I wanted to know at which share of Ge replaced by Sn the lattice parameter c of Ge8Te2Se5S (Pm) reaches 12.17 Å, within 0.03 Å. I answered this with calculations using rev-vdW-DF2 in VASP 6.6.1. Calculations are possible at 0, 12.5, 50, 75 and 100 % only, and at no other setting.

I started at 12.5 %, which gives 12.11 Å. The value is too low. With a single run the direction is not yet clear, so I tried 0 % next, which gives 12.00 Å. Wrong direction. On the other side, at 75 %, the result is 12.46 Å. The target lies between the results at 12.5 % and 75 %, so I ran 50 %, which lies between them. It gives 12.18 Å. This is within the tolerance, so I ended the search here.